This search targets an isotopically pure lattice thermal conductivity at 300 K of 39.2 W/(m K) (within 0.1 W/(m K)) for GaInP2 (P3m1) by varying the pressure. All runs use PET-OMat-S+D3(BJ) in UPET. Only the settings 0, 0.5, 1 and 1.5 GPa could be computed, so the answer has to be chosen from among them.

At 1.5 GPa, the first calculation yields 38.1 W/(m K). My first result, obtained at one limit of the settings, was below the target. With only one direction left to explore, I ran 0.5 GPa next and obtained 40.0 W/(m K). A linear estimate from the last two points gives about 0.92 GPa. I therefore run at 1 GPa, the nearest available setting, and get 39.2 W/(m K). This is close enough to 39.2 W/(m K) to meet the tolerance, and I stopped there.